Using r2SCAN+D3(BJ) in VASP, we calculate the band gap of 14 crystals that contain oxygen one at a time until one comes to 2.586 eV, within 0.200 eV. From earlier calculations, the mean nearest-neighbour distance of each candidate is already known, and the table below lists these values.

```
candidate,structure,mean nearest-neighbour distance (Å)
CuBi2O4,I4/mmm,2.171
CuSn3O4,P4mm,2.114
MgCdH4O4,C2/m,1.208
AuHO,Aem2,1.341
ZnSn7O8,Pmm2,2.158
MgZnSn2O6,R3,2.020
W4Se5O3,Cm,2.240
SiO2,P3_221,1.611
MgSn5O6,Cm,2.110
VClO,Pmmn,2.097
ZnO,rock salt,2.131
ScHO2,R-3m,1.434
RuO4,P-43n,1.688
MoO2,P-3m1,2.036
```

Previous results for crystals that contain oxygen point to a simple trend, in which those with a larger mean nearest-neighbour distance mostly have a smaller band gap. The choice of candidates follows this trend.

1. The first candidate is ScHO2, and its band gap comes out as 4.524 eV.
2. Too high, so we move to a larger mean nearest-neighbour distance and try RuO4 (1.688 Å). Its result is 2.593 eV.

This is the crystal we were looking for, and the search ends here.